**How to screen crystals of three elements for a target effective hole mass**

Here we look for a crystal with an effective hole mass of 1.4 mₑ, within 0.1 mₑ, among 13 crystals of three elements. One candidate at a time is calculated with r2SCAN using VASP.

Here is the band gap of every candidate, taken from earlier calculations:

```
candidate	structure	band gap (eV)
Na5Ag3Se4	P-43m	1.014
Si14GeSn	P-4m2	0.500
GaIn3P4	Amm2	0.970
Ba3GeSe4	P4/mmm	1.419
ZrSnO3	P4mm	1.618
RbGeBr3	cubic perovskite	0.568
Zn5HgTe6	Pm	1.193
Al3In5N8	C2/m	1.669
Ti2CN4	P-3m1	1.134
Ge3Sn3N8	R-3m	0.912
Ca2PbO4	I4/mmm	1.922
BaTiO3	I4/m	2.916
Sr2SiO4	I4/mmm	4.681
```

Since earlier results for crystals of three elements show that a larger band gap mostly comes with a larger effective hole mass, the band gap gives us a hint about where to look.

Starting with Ge3Sn3N8, the calculation yields 0.7 mₑ.

Because the result is too low, we choose Ca2PbO4, whose band gap of 1.922 eV is larger. Its result is 1.4 mₑ.

That value is close enough to the target of 1.4 mₑ, and this crystal is the one the search was after. It took two runs.